**A crystal with a chosen surface energy, picked from films with (10-11) faces that contain titanium**

Target: a surface energy of 2.22 J/m², within 0.05 J/m². Candidates: 8 films with (10-11) faces that contain titanium. Each is calculated in turn with r2SCAN in the unnamed code.

Known mean nearest-neighbour distance, taken from earlier calculations, per candidate:

```
candidate	crystal structure	film	mean nearest-neighbour distance (Å)
TiB2(10-11)	P6/mmm	8.1 Å	1.917
TiFeO3(10-11)	R-3	8.3 Å	1.866
Ti2O(10-11)	CdI2 type	11.4 Å	2.092
Ti3Sn(10-11)	P6_3/mmc	3.4 Å	2.645
Ti6NO(10-11)	P-31c	8.0 Å	2.040
Ti(10-11)	P6/mmm	15.9 Å	2.669
TiZnO3(10-11)	R-3	16.7 Å	1.877
TiNiO3(10-11)	R-3	8.4 Å	1.856
```

Trend for films with (10-11) faces that contain titanium: larger mean nearest-neighbour distance, mostly higher surface energy. Used to guide the search.

TiFeO3(10-11) is calculated first. It gives 1.27 J/m². That is too low. So the next candidate has a larger mean nearest-neighbour distance: Ti2O(10-11), with 2.092 Å. It gives 1.82 J/m². Too low, so the search moves to a larger mean nearest-neighbour distance. Ti3Sn(10-11) has 2.645 Å and gives 1.94 J/m². The result is below the target. Ti(10-11) has a larger mean nearest-neighbour distance (2.669 Å) and is tried next. It gives 2.21 J/m². This is the one that was looked for, with the target of 2.22 J/m² met.